**Searching among crystals that contain boron for a prescribed maximum zone-centre phonon frequency without LO shift**

This search targets a maximum zone-centre phonon frequency without LO shift of 676.57 cm⁻¹, within 20.00 cm⁻¹, among 14 crystals that contain boron. Each candidate is calculated separately with PBEsol in ABINIT.

Previous calculations provide the following values of bulk modulus for the candidates:

| candidate | structure | bulk modulus (GPa) |
|---|---|---|
| AlBAsN | R3m | 152 |
| GaBP2 | R3m | 111 |
| AlGaB2N4 | Cm | 259 |
| Al2BAs2P | P3m1 | 88 |
| BP | zinc blende | 169 |
| In2BP3 | I-4m2 | 86 |
| BAs | zinc blende | 140 |
| InBAsP | Pmn2_1 | 89 |
| B2PN | P3m1 | 223 |
| GaInBP3 | P3m1 | 87 |
| GaBP2 | P3m1 | 111 |
| BP | wurtzite | 170 |
| InBN2 | P-4m2 | 219 |
| B3PN2 | I-4m2 | 274 |

The choice of the next candidate follows a trend seen in earlier results for crystals that contain boron: a higher bulk modulus mostly accompanies a higher maximum zone-centre phonon frequency without LO shift.

The search begins with AlGaB2N4. Its calculated maximum zone-centre phonon frequency without LO shift is 1018.32 cm⁻¹.

The result exceeds the target. We turn to InBAsP, whose bulk modulus is lower at 89 GPa, and obtain 684.98 cm⁻¹.

With the target of 676.57 cm⁻¹ met, this crystal is the one sought, found after two runs.